For MnNi (CsCl type), the question is which pressure gives a Fermi velocity of 3.546 ×10⁵ m/s within 0.005 ×10⁵ m/s. It is answered with PBEsol calculations, run in SIESTA. For this question the available settings are 0, 5, 10, 15 and 20 GPa. No other values can be computed.

The result of the first run, at 0 GPa, is 3.562 ×10⁵ m/s. The search began at the edge of the available settings, where the result came out too high. This leaves one direction open, and the run with 10 GPa gives 3.484 ×10⁵ m/s.

With the target between the results at 0 GPa and 10 GPa, the next setting is 5 GPa, inside that range. The result is 3.535 ×10⁵ m/s. Between 0 GPa and 5 GPa, two neighbouring settings, the result passes the target of 3.546 ×10⁵ m/s, yet neither run lands within the tolerance. The best available setting is 5 GPa, which gives 3.535 ×10⁵ m/s. Joining the two results with a straight line suggests about 3.0 GPa.